Tuning the volume per atom of AlP (zinc blende) by pressure

We run UPET 0.3.1 with PET-MAD-S 1.6 at several values of the pressure until the volume per atom of AlP (zinc blende) lies within 0.06 Å³ of 19.23 Å³. We restrict the calculations to the settings 0, 1.5, 3 and 6 GPa, since the setup admits no others.

We begin with a run at 0 GPa. It gives 20.52 Å³.

So far the value is too high. We know that pressure lowers the volume per atom. The next run therefore uses 3 GPa and returns 19.82 Å³.

The last two runs define a line that meets the target at roughly 5.5 GPa. We take the nearest setting, 6 GPa, and get 19.23 Å³.

The value falls within the tolerance. We stop the search.